I look for a volume per atom of 22.479 Å³, within 0.600 Å³, among 12 crystals of three elements. Each candidate is calculated separately with r2SCAN in the unnamed code. Each candidate with its known mean atomic mass:

<table>
<tr><th>candidate</th><th>structure</th><th>mean atomic mass (u)</th></tr>
<tr><td>HfIn3N4</td><td>Pm-3m</td><td>72</td></tr>
<tr><td>ZrHfSn</td><td>P-62m</td><td>129</td></tr>
<tr><td>Li2PdSe2</td><td>Immm</td><td>56</td></tr>
<tr><td>WMoO6</td><td>P4/mmm</td><td>47</td></tr>
<tr><td>CsSrBr3</td><td>Pnma</td><td>92</td></tr>
<tr><td>Al3InAs4</td><td>I-42m</td><td>62</td></tr>
<tr><td>HfMoO5</td><td>Pmc2_1</td><td>51</td></tr>
<tr><td>Ti8Si7Ge</td><td>Pmmm</td><td>41</td></tr>
<tr><td>LaY4P5</td><td>R-3m</td><td>65</td></tr>
<tr><td>NbPt2Mo</td><td>Pmm2</td><td>145</td></tr>
<tr><td>Mn2As2O7</td><td>C2/m</td><td>34</td></tr>
<tr><td>AlAgTe2</td><td>P3m1</td><td>98</td></tr>
</table>

Earlier results for crystals of three elements show that those with a higher mean atomic mass mostly have a larger volume per atom. I use this to choose candidates.

Starting with HfIn3N4: 12.765 Å³.

That is below the target. Next is ZrHfSn, with a higher mean atomic mass of 129 u. Result: 22.572 Å³.

This is the crystal I was looking for.